**Choice of the thickness of a film with (11-20) faces for a given minimum direct gap of AlInSbAs (P3m1)**

The aim is to find the thickness of a film with (11-20) faces at which AlInSbAs (P3m1) has a minimum direct gap of 1.636 eV, to within 0.060 eV. Calculations use HISS in the unnamed plane-wave code. Relaxation of the structures was done earlier with HSE06, not with the method used here. Only the settings 4.3, 8.6, 13 and 17.3 Å can be used.

The search begins at 17.3 Å, which gives 1.437 eV. The search started at an end of the range. That result is too low. The remaining settings all lie on one side. We run 13 Å next and obtain 1.648 eV. That is close enough to 1.636 eV. No further runs are needed.